Which of 16 crystals that contain lead has a minimum direct gap of 1.62 eV, within 0.10 eV, was determined by calculating the minimum direct gap of the candidates one by one with r2SCAN in VASP. Below, the mean nearest-neighbour distance known from earlier calculations is tabulated for each of the candidates.

```
candidate           mean nearest-neighbour distance (Å)
CdPbSeS (R3m)                                      2.85
Pb5SeS4 (C2/m)                                     2.99
Mg3PbS4 (R3m)                                      2.49
TaPb2BiO6 (R-3)                                    2.15
SnPb4Se2S3 (I4mm)                                  2.89
LiAlPb2O6 (P-31m)                                  2.01
WPbO4 (P2_13)                                      1.88
Li2PbO2 (C2/c)                                     1.91
Zr3SnPb2O9 (P-3m1)                                 2.19
SrHfTiPbO6 (F-43m)                                 2.15
PbSe2O5 (P2_1/c)                                   1.80
Pb5TeSe2S2 (I-4m2)                                 2.92
PbClF (P6_3/mmc)                                   2.69
Pb3TeSe2 (P-3m1)                                   3.12
SnPbO2 (R3m)                                       2.20
ZrAl2PbO6 (R32)                                    1.97
```

Candidates were selected with the help of earlier results for crystals that contain lead, which show that a larger mean nearest-neighbour distance mostly coincides with a smaller minimum direct gap. A value of 3.65 eV was obtained for the first candidate, PbSe2O5. As the value was too high, Mg3PbS4 was taken next because of its larger mean nearest-neighbour distance of 2.49 Å. A value of 1.94 eV was obtained. Fitting a straight line to the last two results pointed to a mean nearest-neighbour distance of about 2.62 Å. Next was PbClF, with 2.69 Å, the nearest available. Result: 3.95 eV. The result for PbClF moved away from the target, contrary to the rule of thumb, which indicates that the mean nearest-neighbour distance is not the only factor. The search was nevertheless continued. Since the value exceeded the target, Pb3TeSe2, with a larger mean nearest-neighbour distance of 3.12 Å, was calculated next, yielding 0.81 eV. According to a linear estimate, the target corresponded to a mean nearest-neighbour distance of about 3.01 Å. The next candidate was Pb5SeS4 (2.99 Å), which gave 0.70 eV. The value for Pb5SeS4 runs against the assumed trend and lies further from the target, which shows that more than the mean nearest-neighbour distance is involved. Further candidates were considered. As the value was too low, CdPbSeS was taken next because of its smaller mean nearest-neighbour distance of 2.85 Å. A value of 1.67 eV was obtained. Since this result lies within the tolerance, the search was concluded with this crystal.